The aim was to find, among 10 films with (10-10) faces, one whose surface energy is 1.57 J/m² to within 0.08 J/m². I used PET-OMAD-S in UPET 0.3.1 and calculated one candidate at a time. Earlier calculations give the mean nearest-neighbour distance of all candidates, as listed below.

| candidate | crystal structure | film | mean nearest-neighbour distance (Å) |
|---|---|---|---|
| Na3Bi(10-10) | P6_3/mmc | 4.7 Å | 2.93 |
| CdTe(10-10) | wurtzite | 15.9 Å | 2.78 |
| BN(10-10) | wurtzite | 11.1 Å | 1.51 |
| TiMoN2(10-10) | P-3m1 | 9.9 Å | 2.08 |
| Hf2S(10-10) | P6_3/mmc | 5.8 Å | 2.52 |
| MgZnCdTe3(10-10) | P6_3mc | 11.6 Å | 2.69 |
| GaN(10-10) | wurtzite | 5.6 Å | 1.85 |
| TaCo2(10-10) | P6_3/mmc | 12.2 Å | 2.43 |
| KTlCl2(10-10) | P-3m1 | 7.5 Å | 2.97 |
| MgZnSe2(10-10) | P6_3mc | 3.6 Å | 2.39 |

I relied on a trend seen in earlier results for films with (10-10) faces: where the mean nearest-neighbour distance is larger, the surface energy mostly falls.

1. The first candidate is BN(10-10), and its surface energy comes out as 2.28 J/m².
2. The result lies above the target, so the next candidate was GaN(10-10), with a larger mean nearest-neighbour distance of 1.85 Å. Its result is 1.58 J/m².

This crystal is the one I was looking for.